# Finding the share of Nb replaced by Mo that gives Ta2Nb2C3 (R3m) the lattice parameter c we want

Our goal here is a lattice parameter c of 10.3256 Å for Ta2Nb2C3 (R3m), within 0.0200 Å. We vary the share of Nb replaced by Mo and calculate each setting with PBEsol in the unnamed plane-wave code. The runs are limited to 0, 25, 50, 75 and 100 %, and nothing in between.

We start at 50 % and get 10.1814 Å. We're below the target, but with a single run we can't tell which direction helps. So we run at 75 % and get 10.0768 Å. If we draw a straight line through the last two points, it reaches the target near 16 %. We run the closest available setting, 25 %, and get 10.2210 Å. We're heading the right way and need to go further, so we run 0 % and get 10.3268 Å. Close enough: the result sits within the tolerance, so the search ends here.

Let's put every run in one table, in the order we made them.

| share replaced (%) | c (Å) |
|---|---|
| 50 | 10.1814 |
| 75 | 10.0768 |
| 25 | 10.2210 |
| 0 | 10.3268 |